Which crystal has a band gap of 1.61 eV, within 0.09 eV? There are 10 crystals that contain magnesium to choose from. We calculate the band gap for one at a time, with PBE in VASP.

Each candidate's formation energy is known from earlier calculations and is shown in the table.

```
candidate    structure  formation energy (eV/atom)
LiMg2Hg        Heusler                       −0.27
MgZn         CsCl type                       −0.07
MgHfTa2O8           P2                       −3.06
Li5Mg            P-62m                       −0.03
Mg2InAu           Pmm2                       −0.25
MgZn3SeS3           Pm                       −0.92
Mg4TeSe2S         P3m1                       −1.18
MgCd2S3          I-4m2                       −0.89
Mg3ZnGe4O12         C2                       −2.00
Y4MgScFe2         R-3m                        0.19
```

What do earlier results tell us? For crystals that contain magnesium, the band gap is mostly smaller when the formation energy is higher. We pick candidates with this in mind.

For MgZn3SeS3, the first candidate, we get 1.93 eV.

The result lies above the target. So we turn to LiMg2Hg, which has a higher formation energy of −0.27 eV/atom. Its value is 0.00 eV.

The last two results define a straight line. On it, the target falls at a formation energy of about −0.81 eV/atom. MgCd2S3 comes closest, with −0.89 eV/atom, and gives 1.66 eV.

So this is the crystal we wanted. The search took three runs.